A crystal is sought among 8 crystals of three elements whose volume per atom lies within 0.200 Å³ of 9.916 Å³. The candidates are calculated in turn with HSE03+SOC, run in the unnamed code.

Known mean atomic masses of the candidates:

| candidate | structure | mean atomic mass (u) |
|---|---|---|
| BeCu3O4 | P-43m | 33 |
| BaTaO3 | cubic perovskite | 73 |
| BaScO3 | cubic perovskite | 46 |
| BeCu3Te4 | P-43m | 89 |
| BeCu3S4 | P-43m | 41 |
| Y2SeO2 | I4/mmm | 58 |
| BaNbO3 | cubic perovskite | 56 |
| Bi2SeO2 | I4/mmm | 106 |

The choice is guided by a trend seen in earlier results for crystals of three elements: where the mean atomic mass is higher, the volume per atom is mostly larger.

For BeCu3S4, chosen first, the result is 16.683 Å³.

This is too high, so a crystal with a lower mean atomic mass is taken next: BeCu3O4, with 33 u. It gives 9.914 Å³.

Since this value is within the tolerance of the target, the crystal is the one sought, found after two runs.